Using PET-OMat-S in UPET 0.3.1, we calculate the longitudinal speed of sound of 14 crystals that contain aluminium one by one until a value of 3.98 km/s, within 0.20 km/s, is found. As a starting point, earlier calculations supply the mean nearest-neighbour distance of each candidate, summarised below.

```
candidate        structure  mean nearest-neighbour distance (Å)
Cr3Al2WC2             P3m1                               2.1618
Sc2AlN3             I4/mmm                               2.1000
LuAl2          cubic Laves                               2.8993
AlRh                  P3m1                               2.5387
Cr2AlGaO6               R3                               1.9335
Al2GaIn5Sb2P6         Fmm2                               2.5050
Al4SeS3                 Pm                               2.3367
AlGaPN              Pmn2_1                               2.0416
Al4As3N               Pmm2                               2.2029
Al6SbP5               P3m1                               2.4066
YAl2InN4                Pm                               1.9724
AlGa5Sb6              P31m                               2.6897
Al3Ga2As3N2             Cm                               2.0933
LuAlNiRe             F-43m                               2.7460
```

The search is guided by a trend seen in earlier results for crystals that contain aluminium, namely that those with a larger mean nearest-neighbour distance mostly have a lower longitudinal speed of sound. We begin with Al2GaIn5Sb2P6, whose longitudinal speed of sound comes out at 4.69 km/s. To bring the value down, the next candidate is AlGa5Sb6, with a larger mean nearest-neighbour distance, namely 2.6897 Å. Its result is 3.99 km/s. Since the result falls within the tolerance, the search ends with this crystal.